Among 12 crystals of three elements, the one with a density of 5.1 g/cm³, within 0.3 g/cm³, was sought by calculating one candidate after another with PBEsol in VASP.

The candidates are listed below together with their mean atomic mass, known in advance.

| candidate | mean atomic mass (u) |
|---|---|
| WMoC2 (P-3m1) | 75.95 |
| LuInO3 (R-3) | 67.56 |
| K2PtH6 (Fm-3m) | 31.04 |
| Ta2MoN3 (P-6) | 83.31 |
| TiMoC2 (P-3m1) | 41.96 |
| Sc3InN4 (P-6m2) | 38.21 |
| In6Br3N (Fm-3m) | 94.26 |
| GePbAs2 (I-42d) | 107.42 |
| AlBiO3 (R3) | 56.79 |
| Mg4ReN4 (P-43m) | 37.72 |
| PbSeO (P2_13) | 100.72 |
| Hg2TeSe (P4/mmm) | 151.94 |

Since earlier results for crystals of three elements mostly pair a higher mean atomic mass with a higher density, candidates were chosen with this in mind.

The search begins with TiMoC2, which gives a density of 6.7 g/cm³. Since the result lies above the target, the next candidate has a lower mean atomic mass. It is K2PtH6, at 31.04 u, and it gives 3.5 g/cm³. A linear estimate from the two latest results places the target near a mean atomic mass of 36.50 u, so Mg4ReN4, whose mean atomic mass of 37.72 u is the closest among those remaining, is next. It gives 5.0 g/cm³. The value is close enough to 5.1 g/cm³ to identify this crystal as the one sought, after three runs.